Problem: at which biaxial strain in the (11-20) plane does the volume per atom of Mg4Ta2O9 (P-3c1) reach 11.09 Å³, within 0.03 Å³? We answer this with calculations using PBEsol in VASP. The allowed settings are -2.4, -1.2, 0, +1.2 and +2.4 %, and no others.

Step 1: run at 0 %. The value is 10.77 Å³. The value so far is too low. We know that stretching a crystal usually gives it more volume. This tells us which side to search. The next setting is +1.2 %, and it gives 10.93 Å³.

A straight line through the last two runs reaches the target at about +2.4 %. The nearest available setting is +2.4 %. It gives 11.10 Å³. The result agrees with the target 11.09 Å³ within the tolerance. We stop after three runs.